FeCoSi (P-3m1) with the biaxial strain in the (0001) plane varied to match a required density

For FeCoSi (P-3m1), the question was which biaxial strain in the (0001) plane would bring the density to 7.126 g/cm³, within 0.020 g/cm³. Runs with PET-OMat-S in UPET were made to settle it. The available settings were -1.2, 0, +1.2 and +2.4 %, and no calculations were made between or beyond them.

A first run was made at 0 %. It gave 7.263 g/cm³.

Given a value that was too high, and given that stretching a crystal usually lowers its density, the search moved to +1.2 %. The calculation returned 7.139 g/cm³. The value was within the tolerance of the target, which ended the search.